We are given 8 films that contain aluminium and need one with a minimum direct gap of 0.86 eV, to within 0.02 eV. Candidates are calculated one by one using LDA in GPAW 26.7.0.

Earlier calculations give the following values of mean nearest-neighbour distance for the candidates.

```
candidate       crystal structure                    film  mean nearest-neighbour distance (Å)
InAlN2(110)                 I-42d                   6.6 Å                               1.8861
AlInSbN(11-20)                R3m                   3.8 Å                               2.0547
NaAlSeS(11-20)                R3m                   5.4 Å                               2.4183
AlInAsP(11-20)                R3m                   4.0 Å                               2.3706
Ga3AlAs4(010)                  Cm                   4.0 Å                               2.3820
AlIn2As2P(010)                 Cm                   6.2 Å                               2.4372
AlN(10-10)               wurtzite                   8.0 Å                               1.8135
Al4As3P(10-10)                  –  14 Å, P at the surface                               2.3783
```

To guide the choice, we use a trend from earlier results for films that contain aluminium: those with a larger mean nearest-neighbour distance mostly have a smaller minimum direct gap.

1. A first calculation on AlInSbN(11-20) returns 1.68 eV.
2. To bring the result down, the search picks a crystal with a larger mean nearest-neighbour distance: AlIn2As2P(010) (2.4372 Å). It gives 0.86 eV.

Here we have found the crystal in question, and no further run is needed.